This part looks for the biaxial strain in the (100) plane that gives Ta2O5 (Pmmn) a volume per atom of 14.00 Å³, within 0.01 Å³. All runs use PBEsol in VASP 6.6.1. The workflow supports runs at -0.5, 0, +0.5 and +1 % and at no other settings.

We start at 0 %, which gives 13.82 Å³. The value so far is too low. Since stretching a crystal usually gives it more volume, the next setting to try is +0.5 %, which gave 13.90 Å³.

From a straight line through the two latest points, the target should lie near +1.12 %. At +1 %, the nearest available setting, we get 14.00 Å³. That falls within the tolerance, which finishes the search after three runs.

The table below lists every run from this section in the order it was carried out.

| strain (%) | volume per atom (Å³) |
|---|---|
| 0 | 13.82 |
| 0.5 | 13.90 |
| 1 | 14.00 |